### Crystals that contain selenium: search for a given minimum direct gap

Among 9 crystals that contain selenium, we looked for a minimum direct gap of 1.56 eV to within 0.06 eV, calculating one candidate at a time with PBEsol+D3(BJ) in VASP 6.6.1. We did not relax the structures again. They had been relaxed earlier with PBEsol.

The table below gives the known mean atomic mass of each candidate.

<table>
<tr><th>candidate</th><th>structure</th><th>mean atomic mass (u)</th></tr>
<tr><td>CdSe</td><td>wurtzite</td><td>95.7</td></tr>
<tr><td>NaLiCu2Se2</td><td>Immm</td><td>52.5</td></tr>
<tr><td>K4TeSe</td><td>R-3m</td><td>60.5</td></tr>
<tr><td>Ag2SeC2SN2</td><td>Pm</td><td>47.4</td></tr>
<tr><td>Cu2SeC2SN2</td><td>Pm</td><td>36.3</td></tr>
<tr><td>BaSeS3</td><td>P2_1/m</td><td>62.5</td></tr>
<tr><td>Cs2SiSe3</td><td>C2/m</td><td>88.5</td></tr>
<tr><td>Na2Li2TeSe</td><td>R3m</td><td>44.4</td></tr>
<tr><td>Li2SeC2SN2</td><td>Pm</td><td>22.1</td></tr>
</table>

For crystals that contain selenium, earlier results indicated that the minimum direct gap is mostly smaller where the mean atomic mass is higher. The choice was guided by this. A first calculation for Li2SeC2SN2 gave 4.08 eV. The value was above the target. We moved to a higher mean atomic mass and took CdSe (95.7 u), which gave 0.54 eV. Since the result was too low, we chose K4TeSe, with a lower mean atomic mass (60.5 u). Its result was 2.02 eV. Following a straight line through the last two points, we aimed for a mean atomic mass of about 71.4 u. The nearest remaining crystal, BaSeS3 at 62.5 u, gave 0.84 eV. The search was closed after four runs without finding a suitable crystal. To reach 1.56 eV, the mean atomic mass would have had to lie between 60.5 u and 62.5 u, going by the rule and the results obtained. The untried candidates all fell outside this range. The closest value recorded was 2.02 eV, for K4TeSe.